This section seeks the strain along [100] under uniaxial stress at which SrO2 (I4/mmm) attains a transverse strain of -0.543 %, to within 0.050 %, using LDA as implemented in SIESTA. Calculations are available only at -2, -1, +1 and +2 %, so the answer can be given only in terms of these settings.

At -1 %, the initial run produces 0.273 %. The value obtained so far is too high, and since a crystal that is stretched in one direction usually shrinks across it, the next run was placed at +1 %, which gave -0.276 %. A linear estimate from the two latest runs gives about +2.0 % for the target, and the nearest available setting, +2 %, produces -0.548 %. The result is thus within the tolerance, which concludes the search after three runs.